**Identification of a crystal with a specified minimum direct gap among crystals of space group Fmm2**

The objective was a minimum direct gap of 1.50 eV, within 0.20 eV, from one of 10 crystals of space group Fmm2. Candidates were calculated one after another in GPAW 26.7.0 with HSE06@PBE. The crystal structures had been relaxed with PBE beforehand. The table below gives the known mean atomic mass for every candidate.

```
candidate,mean atomic mass (u)
Cs2Au2Br3Cl3,100.58
Al2Ga2AsP3,45.16
Si3SnO8,27.58
Si3GeO8,23.74
ZrSi3O8,25.29
Al3InAs2P2,50.94
K2Au2I3Cl3,95.92
AlGaIn2P4,56.28
Rb2Au2I3Cl3,105.19
SiSnSe4,77.11
```

The candidates were ordered using a trend found in earlier results for crystals of space group Fmm2: those with a higher mean atomic mass mostly had a smaller minimum direct gap. The initial candidate, Al3InAs2P2, yielded a minimum direct gap of 2.13 eV. Too high. The next candidate, SiSnSe4, had a higher mean atomic mass (77.11 u) and gave 1.81 eV. A straight line through the last two results put the target at a mean atomic mass of about 102.46 u. Of the remaining candidates, Cs2Au2Br3Cl3 came nearest (100.58 u) and gave 1.50 eV. Cs2Au2Br3Cl3 gave 1.50 eV and met the target. The search was closed after three runs.